We want the share of S replaced by Se at which PbSnS2 (Pmm2) has a volume per atom of 24.037 Å³, give or take 0.100 Å³. To find it we run LDA calculations with GPAW 26.7.0. We're limited here, because the only settings available for a run are 0, 25, 50, 75 and 100 %.

First we try 50 %. That gives 25.442 Å³. We're too high, and we need a second point to see the trend, so we run at 75 %. The result is 25.913 Å³.

That step went the wrong way, so the next run is at 0 % on the other side, giving 24.058 Å³. That result is within the tolerance, and the search ends.